**Search among crystals that contain gallium for a wanted formation energy**

Using CP2K 2026.2 with LDA, the formation energy was computed candidate by candidate to find which of 12 crystals that contain gallium comes to -2.946 eV/atom within 0.100 eV/atom. Earlier calculations provide the volume per atom of each candidate, as given in the table below.

```
candidate     structure  volume per atom (Å³)
GaB5Sb2N4          Amm2                12.369
AlGa4As5            I-4                22.235
ScGa2InO6         P-3m1                11.057
ScGaO3              R3c                10.359
Sc3Ga2InN6         P3m1                13.148
Al2Ga5Sb4As3        R3m                25.478
Sc2GaAsN4            Pm                12.781
Ga3InSb2As2          Pm                26.284
AlGa3In2P6           Cm                19.598
Ga4InSb5            R3m                28.982
Ga2Te5             I4/m                29.952
AlGa4Sb5           Imm2                27.909
```

Among crystals that contain gallium, a larger volume per atom has mostly gone with a higher formation energy in earlier results, and the choice of candidates follows this trend.

1. The search opens with Sc2GaAsN4, whose formation energy comes out at -1.107 eV/atom.
2. The value lies above the target. The search therefore moves to ScGa2InO6, whose volume per atom of 11.057 Å³ is smaller, and obtains -2.505 eV/atom.
3. Next, ScGaO3 is chosen, since its volume per atom of 10.359 Å³ lies nearest to 10.513 Å³, where a straight line through the last two results meets the target. It gives -2.993 eV/atom.

This crystal is therefore the one sought, and the search ends here.